Selecting among crystals that contain strontium by mean nearest-neighbour distance

We screened 12 crystals that contain strontium for a mean nearest-neighbour distance of 2.0884 Å, within 0.0300 Å, by calculating one candidate at a time with PBEsol in CP2K.

The following table contains the mean atomic mass of all candidates, which was known in advance.

| candidate | structure | mean atomic mass (u) |
|---|---|---|
| SrRh2P2 | I4/mmm | 71 |
| Sr2CrO4 | I4/mmm | 42 |
| BaSr3Sb2O | I4mm | 94 |
| SrPbPBr | Pmm2 | 101 |
| KSrNbBiO6 | F-43m | 52 |
| Sr2TiPbO6 | I4/m | 53 |
| Sr2Ti2P2OF2 | I4/mmm | 43 |
| SrZr2PbO6 | P4/mmm | 57 |
| SrP2C | R-3m | 40 |
| SrSi2 | I4_1/amd | 48 |
| SrNiAgP2 | I-4m2 | 63 |
| Sr2TaBiO6 | C2/m | 66 |

Candidates were chosen according to earlier findings for crystals that contain strontium, in which a higher mean atomic mass mostly accompanied a larger mean nearest-neighbour distance. The calculation for SrP2C, the first candidate, yielded 2.0080 Å. To raise the result, we selected SrSi2, whose mean atomic mass of 48 u was higher, and obtained 2.6017 Å. A linear estimate based on the last two results gave a mean atomic mass of about 41 u. The candidate Sr2CrO4, with 42 u, was closest and resulted in 2.0869 Å. The search among crystals ended here, as this candidate matched the target within the tolerance.